## A search over the biaxial strain in the (0001) plane for a chosen density of Ge3Sn (P3m1)

We determine, through calculations with GFN1-xTB in tblite 0.8.0, the biaxial strain in the (0001) plane at which the density of Ge3Sn (P3m1) equals 5.229 g/cm³ within 0.008 g/cm³. Only the settings -0.8, 0, +0.8 and +1.6 % were available for the calculations, and any answer must be drawn from them.

The search opens with a run at 0 %, which gives 5.347 g/cm³. The value so far was too high. Because stretching a crystal usually lowers its density, the next run used +0.8 %, which gave 5.291 g/cm³.

A straight line through the last two runs reaches the target at about +1.69 %. The nearest available setting is +1.6 %, which gives 5.234 g/cm³. This meets the target of 5.229 g/cm³ within the tolerance, and the search stops.